For HgTe (wurtzite), the share of Hg replaced by Cd is varied until the band gap equals 2.18 eV within 0.09 eV. All runs use CAM-B3LYP in VASP. The geometries used here come from an earlier relaxation with r2SCAN. Runs can be performed at the following settings only: 0, 16.7, 66.7, 83.3 and 100 %.

At 83.3 %, the first result is 3.61 eV. The value is too high, and the direction to go is not yet clear. A second run at 100 % gives 3.95 eV. The last two runs, joined by a straight line, point to about 13 %. At 16.7 %, the nearest available, 2.43 eV is obtained. A straight line through the last two runs reaches the target at about 3 %. The nearest available setting, 0 %, gives 2.14 eV. With this, the target of 2.18 eV is matched within the tolerance. The search ends here.